# Finding the pressure that gives NiH2O2 (P-3m1) a chosen lattice parameter a

The lattice parameter a of NiH2O2 (P-3m1) is to be brought to 3.113 Å, within 0.001 Å, by choosing the pressure. r2SCAN+rVV10 calculations in VASP are used. The possible settings are 0, 0.5, 1 and 2 GPa. Values between them were not calculated.

The first run is made at 0.5 GPa. The result is 3.110 Å. The last result was too low. In general, pressure usually shortens the lattice parameters. This led to 0 GPa as the next setting, with a result of 3.113 Å. The result lies within the tolerance. No further runs were needed.